The question was which of these 8 crystals of space group Ima2 that contain boron has a lattice parameter b of 5.2974 Å, give or take 0.0100 Å. I ran the candidates one by one with PET-OMat-S in UPET. Here are the candidates with their known mean atomic masses:

| candidate | mean atomic mass (u) |
|---|---|
| FeCoB | 42 |
| CoNiB | 43 |
| InBAsP | 58 |
| CoPtB | 88 |
| FeNiB | 42 |
| CoPdB | 59 |
| MnFeB | 41 |
| FePdB | 58 |

Earlier results for crystals of space group Ima2 that contain boron show that those with a higher mean atomic mass mostly have a larger lattice parameter b. I used that to pick the next candidate. The first candidate was CoPtB. Its lattice parameter b came out at 5.3249 Å. The result was above the target. So I went to a lower mean atomic mass and chose CoPdB (59 u). That gave 5.2928 Å. This one fits, so I stopped here.